Target mean nearest-neighbour distance for LaAgSO (P3m1): search over strain along [1-100] under uniaxial stress

The strain along [1-100] under uniaxial stress is sought at which LaAgSO (P3m1) has a mean nearest-neighbour distance of 2.429 Å, to within 0.001 Å. The mean nearest-neighbour distance is calculated with PBE using SIESTA 5.4.2. Runs can be performed at 0, +1.2, +2.4 and +3.6 %, and at no other setting.

Run 1 is made at 0 % and gives 2.445 Å. The first run used the extreme setting at one end of the available range, and its value was already too high. Only settings on one side of it could therefore bring the value down, and the next run used +1.2 %, which gave 2.438 Å.

From a straight line through the two latest runs, the target lies at about +2.7 %. The nearest setting available is +2.4 %. It gives 2.429 Å. The result agrees with the target of 2.429 Å within the tolerance, so no further runs were made.